### Finding the strain along [0001] under uniaxial stress that gives Ti7Nb2 (P-6m2) a target volume per atom

For Ti7Nb2 (P-6m2) we ask which strain along [0001] under uniaxial stress gives a volume per atom of 17.564 Å³ within 0.020 Å³. The answer comes from a series of PET-OMat-S calculations carried out in UPET. Our choice is restricted to -1.6, -0.8, 0, +0.8 and +1.6 %, because these are the only settings at which a run can be done.

We begin with 0 %, which gives 17.486 Å³.

The current value is too low, and since stretching a crystal usually gives it more volume, we choose +1.6 % for the next run. It yields 17.664 Å³.

A linear estimate from the last two runs puts the target near +0.70 %. We run at +0.8 %, the closest available setting, and get 17.575 Å³.

That is within the tolerance, and the search ends here.